## Biaxial strain in the (0001) plane as a control parameter for the maximum zone-centre phonon frequency without LO shift of CaAl2Si2 (P-3m1)

For CaAl2Si2 (P-3m1), the biaxial strain in the (0001) plane required to bring the maximum zone-centre phonon frequency without LO shift to 378.9 cm⁻¹, within 2.0 cm⁻¹, was established by a series of PBEsol calculations with SIESTA 5.4.2. The available settings are restricted to 0, +1, +2 and +3 %.

A value of 389.0 cm⁻¹ resulted from the initial run at 0 %. The first run sat at the edge of the available settings and exceeded the target. The search therefore moved inward to +2 %, where the result was 367.0 cm⁻¹. Linear estimation from the last two runs gives approximately +0.9 %. The calculation was therefore performed at +1 %, the nearest setting available, and gave 378.1 cm⁻¹. The target of 378.9 cm⁻¹ is thus met within the tolerance, and the search was concluded after three runs.